**The biaxial strain in the (001) plane at which AlNi3 (Cu3Au type) reaches a chosen density**

I looked for the biaxial strain in the (001) plane at which AlNi3 (Cu3Au type) has a density of 7.79 g/cm³, allowing 0.01 g/cm³ either way, using PBEsol in VASP. Only the settings -2, -1, 0, +1 and +2 % can be run, and no values in between.

The first run, at 0 %, gave 7.74 g/cm³. With the result too low, I relied on the fact that stretching a crystal usually lowers its density. That points towards −2 %, which gave 7.86 g/cm³.

A linear estimate based on the last two runs gives about −0.8 %, so I took the nearest available setting, −1 %. It gave 7.80 g/cm³. With this result the target is met within the tolerance, after three runs.